Problem: at which biaxial strain in the (001) plane does the volume per atom of WMoO6 (P4cc) reach 14.110 Å³, within 0.020 Å³? I answer this with PET-OMat-S calculations in UPET. I can only carry out calculations at -2.25, -1.5, -0.75 and 0 % and at no other setting.

The first run, at -0.75 %, gives 13.931 Å³.

0 % is the next setting I try, because the value is too low and stretching a crystal usually gives it more volume. It yields 14.098 Å³.

I am now within the tolerance of the target and stop after two runs.